**Tuning the volume per atom of ZnSn2O3 (Cmm2) by varying the pressure**

This search looked for the pressure that gave ZnSn2O3 (Cmm2) a volume per atom of 15.582 Å³, within 0.100 Å³. The volume per atom was calculated with r2SCAN+D3(BJ), using VASP. Because runs were possible at 0, 3, 6 and 9 GPa only, the search was restricted to this set of settings.

At 0 GPa, the first calculation gave 16.947 Å³. At this point the value was too high. From physics, pressure lowers the volume per atom. Following this, 6 GPa was run next and gave 14.766 Å³. A linear estimate from the last two runs put the target at about 3.8 GPa. The closest setting available was 3 GPa, and the run there gave 15.562 Å³. Since this lay within the tolerance, no further runs were needed, and three runs had been made in total.